## A wanted lattice parameter c for ZnSe (zinc blende), reached by changing the share of Se replaced by S

At which share of Se replaced by S does the lattice parameter c of ZnSe (zinc blende) come to 5.73 Å? The tolerance is 0.01 Å. Runs are done with PBE in VASP 6.6.1. The available settings are 0, 33.3, 66.7 and 100 %. No others can be run.

The first run is at 33.3 %. It gives 5.64 Å. This is too low. One run does not show which way to go, so a second run is made at 100 %. It gives 5.45 Å.

A straight line through the last two runs reaches the target at about 2 %. The nearest available setting is 0 %. It gives 5.73 Å. This is within the tolerance. The search ends here.

All runs are listed below in the order they were made.

```
share replaced (%)  c (Å)
33.3                 5.64
100                  5.45
0                    5.73
```